Selection from crystals of space group R-3m on the basis of minimum direct gap

This memo sets out a search among 11 crystals of space group R-3m for a minimum direct gap of 0.4 eV within 0.1 eV, calculating one candidate at a time with WC in Elk. Structural relaxation was carried out separately, with PBE, prior to these calculations.

Each candidate's mean atomic mass is known in advance, as shown here.

| candidate | mean atomic mass (u) |
|---|---|
| ScInN2 | 46.9 |
| LiHF2 | 11.5 |
| Sr2NCl | 56.2 |
| AgHF2 | 36.7 |
| InP | 72.9 |
| ScGaN2 | 35.7 |
| Pb2SeS | 131.4 |
| KBiO2 | 70.0 |
| GaAlN2 | 31.2 |
| MgZnSe2 | 61.9 |
| YGaN2 | 46.7 |

The selection draws on earlier results for crystals of space group R-3m, in which a higher mean atomic mass has mostly been accompanied by a smaller minimum direct gap. We began with GaAlN2, which gives 2.5 eV. Being too high, this points towards a higher mean atomic mass. The candidate MgZnSe2, with a mean atomic mass of 61.9 u, gives 0.6 eV. The last two results, joined by a straight line, point to a mean atomic mass of about 65.1 u. KBiO2, with 70.0 u, is the closest remaining candidate and gives 1.6 eV. The result for KBiO2 does not follow the trend with mean atomic mass, so the mean atomic mass is clearly not all that counts. Since the value is too high, the search moves to a higher mean atomic mass and takes InP (72.9 u), which yields 0.4 eV. This crystal meets the requirement, and no further candidates need checking.